## Tuning the band gap of SrTiO3 (cubic perovskite) by varying the biaxial strain in the (001) plane

A value of the biaxial strain in the (001) plane is looked for at which the band gap of SrTiO3 (cubic perovskite) lies within 0.007 eV of 2.045 eV. The calculations are done in SIESTA 5.4.2 with PBE+U. It should be kept in mind that runs are possible at 0, +0.8, +1.6 and +2.4 % and at no other settings.

The search is started at 0 %, where 2.139 eV is obtained. A value that is too high was found at the first setting, which lies at the edge of the available range. All remaining candidates are on one side of it. +0.8 % is therefore chosen, and the result is 2.099 eV. The next setting is found with a straight line through the last two runs, which meets the target at about +1.88 %. At +1.6 %, the nearest setting available, a value of 2.061 eV is obtained. Since the last step was in the right direction but too short, the next run is made at +2.4 %, further along. It gives 2.027 eV. Settings +1.6 % and +2.4 % are neighbours, and their results enclose the target, 2.045 eV. Neither of them is close enough, so the search ends without a match. The best result, 2.061 eV, is given by +1.6 %. By linear interpolation, the target would be reached at about +1.98 %.